Which biaxial strain in the (001) plane puts the density of ZrHfO4 (Pmmn) at 8.444 g/cm³, within 0.030 g/cm³? Calculations with PET-OMAD-S+D3(BJ) in UPET settle it. Runs are only available at -2, -1, 0, +1 and +2 %.

A first run at 0 % gives 8.582 g/cm³. Since stretching a crystal usually lowers its density and the value so far is too high, +2 % is the next setting to try. It gives 8.310 g/cm³. Drawing a straight line through the last two results gives about +1.0 %. At +1 %, the closest setting, the result is 8.445 g/cm³. That meets the target of 8.444 g/cm³ within the tolerance, so no further runs are needed.